## Setting the strain along [001] under uniaxial stress to reach a chosen band gap in La2Sn2O7 (Fd-3m)

For La2Sn2O7 (Fd-3m), we search for the strain along [001] under uniaxial stress that brings the band gap to 2.822 eV. A result within 0.006 eV counts as a match. The method is revTPSS, and the program is VASP. The runs are limited to -3, -2, -1 and 0 %.

We start at 0 %. The result is 2.897 eV. The search started at one end of the range, and the result was too high. That leaves only the settings on one side. I chose -1 % for the next run. The result was 2.865 eV. A straight line through the last two runs reaches the target at about -2.3 %. The nearest setting we can use is -2 %. It gives 2.825 eV. This is within the tolerance of the target, so the search ends.

The next table shows every run in the order it was done.

<table>
<tr><th>strain (%)</th><th>band gap (eV)</th></tr>
<tr><td>0</td><td>2.897</td></tr>
<tr><td>-1</td><td>2.865</td></tr>
<tr><td>-2</td><td>2.825</td></tr>
</table>